We seek the biaxial strain in the (010) plane at which Ge3PbSe4 (Cm) attains a density of 6.61 g/cm³, within 0.02 g/cm³, using PBEsol calculations in GPAW 26.7.0. Calculations are, however, available only at -2, -1, 0, +1 and +2 %, so the answer must be drawn from these settings alone.

We begin at 0 %, which gives 6.51 g/cm³.

It is known that stretching a crystal usually lowers its density. As the result obtained so far is too low, the search moves accordingly to -2 %, where the value is 6.70 g/cm³.

A linear estimate from the last two points places the target near -1.1 %, so the next run is at -1 %, the closest setting available. It gives 6.61 g/cm³.

This agrees with the target of 6.61 g/cm³ to within the tolerance, and the search ends after three runs.